The aim is to find the pressure that gives Fe2AsI (R3m) a volume per atom of 18.84 Å³, to within 0.07 Å³. We run calculations with rev-vdW-DF2 in VASP 6.6.1 to find it. The runs are limited to 1.5, 3, 4.5 and 6 GPa.

We begin with a run at 1.5 GPa. It gives 19.42 Å³. The value so far is too high. We know that pressure lowers the volume per atom. So the next run used 3 GPa. It gave 18.88 Å³. So the target of 18.84 Å³ is met within the tolerance. It took two runs.